Crystals of space group P4/mmm screened for Fermi velocity

The question is which of 13 crystals of space group P4/mmm has a Fermi velocity of 3.7 ×10⁵ m/s, within 0.3 ×10⁵ m/s. I calculated the Fermi velocity for one candidate at a time, with PBEsol in GPAW.

The volume per atom of every candidate is already known from earlier calculations. I have listed them below.

```
candidate  volume per atom (Å³)
ZnCdTe2                  24.832
CuPbS2                   19.747
NbV3                     14.213
Ti2MnCo                  12.627
CuRu                     12.618
CdSnTe2                  28.661
AuBi                     23.039
TaSF2                    19.179
NaSn                     25.187
InPbTe2                  31.365
InAu2Sb                  20.840
Hg2SeS                   21.732
CuPbSe2                  22.363
```

Earlier results tell us something about crystals of space group P4/mmm. When the volume per atom is larger, the Fermi velocity is mostly higher too. I relied on that.

1. The search began with InAu2Sb. That gives 8.7 ×10⁵ m/s.
2. The result is above the target. I moved to a crystal with a smaller volume per atom, CuRu with 12.618 Å³. It comes out at 3.7 ×10⁵ m/s.

That matches the target of 3.7 ×10⁵ m/s. The search ends with this crystal, after two runs.